Using PBEsol in GPAW, we look for the share of Si replaced by C at which Si (diamond) reaches a lattice parameter a of 4.01 Å, allowing 0.10 Å either way. Only a fixed set of settings is available for runs, namely 0, 37.5, 50, 87.5 and 100 %.

The first result, at 37.5 %, is 4.65 Å. That is too high, and from one run we cannot tell which way to go, so the second run is at 87.5 %. It gives 3.79 Å. The target sits between 37.5 % and 87.5 %, so we go to 50 % and get 4.37 Å. Neither 50 % nor 87.5 % gets within the tolerance, even though the target of 4.01 Å lies between their results and no other setting sits between them. 87.5 % comes closest with 3.79 Å. Drawing a straight line between the two results gives about 73 % for the target.